## Finding the pressure that gives MoSeS (P-6m2) a target lattice parameter a

At which pressure does the lattice parameter a of MoSeS (P-6m2) reach 3.2007 Å, within 0.0010 Å? We answer this with PBE+D3(BJ) calculations in VASP. The available settings are 0, 1, 2 and 3 GPa. No other settings can be run.

A first calculation at 0 GPa yields 3.2104 Å. The current result is too high. It is known that pressure usually shortens the lattice parameters. This points to 1 GPa, which gives 3.2003 Å. The result meets the target of 3.2007 Å within the tolerance. The search ends after two runs. For exactly 3.2007 Å, interpolation between runs gives a setting of about 0.96 GPa.